This section searches 15 films that contain selenium for an ionisation energy of 4.367 eV within 0.060 eV, calculating one candidate after another with PBE in GPAW 26.7.0 with local orbitals. The geometries were taken from a prior relaxation with PBEsol. For each candidate, the band gap is available from earlier calculations. The values are these:

```
candidate,crystal structure,film,band gap (eV)
GaCuSeS(010),Cc,3.8 Å,2.15
OsSbSe(010),P2_1/c,6.3 Å,0.22
NaBiSeS(11-20),R3m,4.1 Å,2.14
ZnSe(110),zinc blende,10.0 Å,1.90
NaBiSe2(11-20),R3m,7.4 Å,1.49
Si5Se2O8(001),–,"9 Å, Se at the surface",2.60
ZrHfSe4(100),I-4m2,5.3 Å,0.76
Cu2GeSe3(100),Imm2,4.0 Å,0.57
ZnCdSe2(11-20),P3m1,6.2 Å,2.02
InCuSe2(110),I-42d,8.2 Å,0.71
GaCuSe2(110),I-42d,9.8 Å,1.11
SnPbSe2(11-20),R-3m,4.3 Å,1.24
Cd2TeSe(11-20),P3m1,4.4 Å,2.43
Pb3TeSe2(010),P2_1/m,8.8 Å,0.98
PbSe(001),rock salt,6.1 Å,1.22
```

Among films that contain selenium, a larger band gap has in earlier results mostly gone with a higher ionisation energy. The choice of candidates follows this rule. Run 1: GaCuSeS(010), 5.417 eV. Too high. Next: ZrHfSe4(100), with a smaller band gap (0.76 eV). Result: 5.727 eV. The result for ZrHfSe4(100) moved away from the target, contrary to the rule of thumb, so the band gap does not determine the outcome alone. The search continues. Since the value lies above the target, Cu2GeSe3(100) is chosen for its smaller band gap of 0.57 eV. It yields 4.376 eV. The tolerance is met, and this crystal is the one looked for. The search took three runs.